Among 11 single layers, one with a density of states near the Fermi level of 1.07 states/eV per atom within 0.03 states/eV per atom is sought. PW91 calculations in GPAW, one candidate at a time. Earlier calculations give the mean nearest-neighbour distance of each candidate:

| candidate | mean nearest-neighbour distance (Å) |
|---|---|
| SnTeSe | 2.89 |
| HfBiCl | 2.79 |
| NbSeO | 2.27 |
| NbSO | 2.22 |
| NbWSe4 | 2.58 |
| TaWSe4 | 2.58 |
| NbTeO | 2.35 |
| Ti2Te3S | 2.61 |
| V2Te3S | 2.53 |
| ReSeS | 2.45 |
| VWSe4 | 2.52 |

In earlier results for single layers, mean nearest-neighbour distances and densities of states near the Fermi level mostly move in opposite directions: a larger mean nearest-neighbour distance usually means a lower density of states near the Fermi level. This guides the choice.

First candidate: VWSe4, 0.65 states/eV per atom.

Since the result falls short, the next pick has a smaller mean nearest-neighbour distance: NbSeO at 2.27 Å, yielding 1.21 states/eV per atom.

A straight line through the last two results puts the target at a mean nearest-neighbour distance of about 2.33 Å. Nearest among those left is NbTeO (2.35 Å), giving 1.06 states/eV per atom.

Close enough to 1.07 states/eV per atom, so this is the crystal sought.